## Finding the biaxial strain in the plane normal to [001] that gives CsPbBr3 (cubic perovskite) a target shortest interatomic distance

Here I determine, with LDA calculations in the unnamed code, the biaxial strain in the plane normal to [001] at which CsPbBr3 (cubic perovskite) has a shortest interatomic distance of 2.873 Å within 0.001 Å. I could only run the calculations at 0, +0.6, +1.2, +1.8, +2.4 and +3 %.

The run at 0 % comes first and gives 2.885 Å.

At the extreme setting used first, the computed value is too high. The remaining settings lie on a single side, and +1.8 % is taken next. It gives 2.874 Å. This result is within the tolerance, which ends the search after two runs.